For Mn2TeSe (P-6m2), the strain normal to the plane depends on the biaxial strain in the (0001) plane. The aim is a strain normal to the plane of -0.5 %, within 0.1 %. We calculate it with PET-OMat-S in UPET. Only the settings -1.6, -0.8, +0.8 and +1.6 % can be computed. Values between them are not available.

The search starts at +1.6 %, which gives -1.2 %. The current value is too low. We recall that a crystal that is stretched in a plane usually gets thinner across it. This points to -0.8 % as the next setting, and the calculation gives 0.5 %. A straight line through the last two runs reaches the target at about +0.61 %. The nearest available setting is +0.8 %. It gives -0.5 %. The target of -0.5 % is thus met. The search required three runs.